Using PBEsol in FLEUR MaX-R8.1, we go through 8 crystals of space group R32 one by one, looking for a minimum direct gap of 1.484 eV within 0.090 eV. For the structures, we relied on a prior relaxation with PBE. The table below lists the mean atomic mass of each candidate, which is already known.

<table>
<tr><th>candidate</th><th>mean atomic mass (u)</th></tr>
<tr><td>ScAl5N6</td><td>22</td></tr>
<tr><td>YAlO3</td><td>33</td></tr>
<tr><td>YAl2BiO6</td><td>45</td></tr>
<tr><td>LaScAl2O6</td><td>33</td></tr>
<tr><td>Al5InN6</td><td>28</td></tr>
<tr><td>YTlO3</td><td>68</td></tr>
<tr><td>YInO3</td><td>50</td></tr>
<tr><td>AlInO3</td><td>38</td></tr>
</table>

In earlier results for crystals of space group R32, the ones whose mean atomic mass is higher mostly have a minimum direct gap that is smaller, so the mean atomic mass is a useful guide here.

First up is YAlO3, with a minimum direct gap of 4.141 eV. The result is too high, so the next mean atomic mass should be higher. YTlO3 has 68 u. It gives 1.214 eV. Below the target. YInO3 has a lower mean atomic mass, 50 u, and gives 2.624 eV. We are closing this search with no hit. Judging by the results so far and the rule we searched by, the mean atomic mass of the wanted crystal should lie between 50 u and 68 u. None of the untried candidates has a mean atomic mass in that interval. The closest was YTlO3, with 1.214 eV.